For CoSi2 (fluorite), we look for the pressure that gives a Fermi velocity of 7.80 ×10⁵ m/s, accepting a deviation of 0.01 ×10⁵ m/s. The runs are done with VASP 6.6.1 at the LAK level. In this protocol, the allowed settings are fixed to 0, 1.5, 3, 4.5 and 6 GPa. Intermediate settings cannot be run.

The first run, at 0 GPa, gives 7.75 ×10⁵ m/s. Because the opening run was made at an extreme setting and already gave a value that is too low, the search can only move in one direction. We continue with 1.5 GPa, which yields 7.80 ×10⁵ m/s. Since this value is within the tolerance, we stop here, after two runs.